**Finding the biaxial strain in the (0001) plane at which TaS2 (R3m) reaches a chosen Fermi velocity**

Using the unnamed code with rVV10, several runs were made to find the biaxial strain in the (0001) plane at which TaS2 (R3m) has a Fermi velocity of 2.38 ×10⁵ m/s, allowing a difference of 0.02 ×10⁵ m/s. It should be kept in mind that runs are possible only at -2, -1, 0, +1 and +2 %.

The first run, at +2 %, gives 2.27 ×10⁵ m/s. Since the first result was too low and it came from the setting at the very end of the range, the search had to move in the only direction left. This led to 0 %, which gave 2.47 ×10⁵ m/s.

Drawing a straight line through the last two results puts the target at about +0.9 %. The closest available setting is +1 %, and there the value is 2.37 ×10⁵ m/s. Since this lies within the tolerance, no further runs are needed.